Finding the biaxial strain in the (100) plane at which TiSi (Pnma) has the desired volume per atom

For TiSi (Pnma), the biaxial strain in the (100) plane is sought at which the volume per atom equals 15.355 Å³ to within 0.040 Å³. The calculations use PBE in GPAW 26.7.0. The available settings are limited to -2.4, -1.2, 0, +1.2 and +2.4 %, and no runs can be made at other values.

The search begins at 0 %, with a result of 14.948 Å³. It is known that stretching a crystal usually gives it more volume. With the current value too low, this points to +1.2 % as the next setting, which gives 15.155 Å³. From a straight line through the last two points, about +2.4 % is expected to meet the target. The nearest setting is +2.4 %, and it gives 15.364 Å³. This is within the tolerance, and the search ends here.